For Al2O3 (R-3c), which biaxial strain in the (0001) plane gives a minimum optical phonon frequency of 292.58 cm⁻¹, within 1.00 cm⁻¹? I find out by running PBE calculations in VASP 6.6.1. Keep in mind that the calculations cover just -2, -1, 0, +1 and +2 %. Values in between were not computed.

I begin with +2 %, which yields 274.65 cm⁻¹. Because the first setting was already the last one available in its direction, a value that is too low leaves me with one side to search. I pick +1 % and obtain 280.81 cm⁻¹. According to a linear estimate from the last two runs, about -0.9 % should hit the target. The nearest available choice is -1 %. It yields 292.39 cm⁻¹. That is close enough to 292.58 cm⁻¹, and the search ends.